### Adjustment of the mean nearest-neighbour distance of GaFe2N3 (Imm2) by variation of the biaxial strain in the (100) plane

For GaFe2N3 (Imm2), the biaxial strain in the (100) plane is to be found at which the mean nearest-neighbour distance comes to 1.840 Å, with a tolerance of 0.001 Å. The runs are done with PBEsol in SIESTA. Runs can be performed at the following settings only: -1.2, 0, +1.2 and +2.4 %.

The first run is made at +2.4 %, and 1.850 Å is obtained. It is known that stretching a crystal usually moves its atoms apart. With the current value too high, the search was therefore moved to 0 %, which gave 1.844 Å. About -1.6 % is obtained as a linear estimate from the last two runs. -1.2 % is the nearest setting available, and 1.840 Å is found there. The result lies close enough to the target, and no further runs are needed. In total, three runs were made.